The question here is at which share of Ga replaced by Al the band gap of AgGaS2 (I-42d) reaches 2.3 eV, within 0.1 eV, and we answer it with r2SCAN calculations in VASP. Only the settings 0, 25, 50, 75 and 100 % are available for runs, so the search is limited to these.

A first run at 50 % comes out at 2.0 eV.

That is below the target. To see which way the value moves, we also ran at 25 % and obtained 1.8 eV.

Since the last step took us further from the target, the next run is at 75 %, on the opposite side, and gives 2.2 eV.

This meets the tolerance, and the search is finished.